# Finding the share of Zn replaced by Mg that gives ZnS (wurtzite) a chosen lattice parameter a

Suppose we need the lattice parameter a of ZnS (wurtzite) to be 3.872 Å, within 0.010 Å. We find the share of Zn replaced by Mg that achieves this by calculating with PBE in VASP at one setting after another. Only a fixed set of settings is available for the runs, namely 0, 12.5, 50, 87.5 and 100 %.

We begin at 50 % and obtain 3.948 Å. We are above the target. To learn which way to go, we need a second run, and at 87.5 % it gives 4.024 Å.

Assuming the result changes linearly through the last two runs, the target lies at about 12 %. Using the nearest possible setting, 12.5 %, we obtain 3.871 Å. The value is within the tolerance, which completes the search after three runs.

All runs mentioned so far appear below, listed in the order they were made.

| share replaced (%) | a (Å) |
|---|---|
| 50 | 3.948 |
| 87.5 | 4.024 |
| 12.5 | 3.871 |